The biaxial strain in the (0001) plane is sought at which ScAlO3 (R3c) has a mean nearest-neighbour distance of 1.9303 Å (tolerance 0.0020 Å). Runs are done with PET-MAD-S 1.6 in UPET. The search is confined to -1.6, -0.8, 0, +0.8 and +1.6 %, since runs are possible at these settings only.

The initial calculation is made at -0.8 % and returns 1.9038 Å. Status: the value is too low. It is known that stretching a crystal usually moves its atoms apart. Setting +0.8 % lies on the side this indicates, and its result is 1.9211 Å.

A straight line through the two latest points meets the target near +1.65 %, so +1.6 % is chosen. Result: 1.9302 Å. This is within tolerance of the target, and the search ends.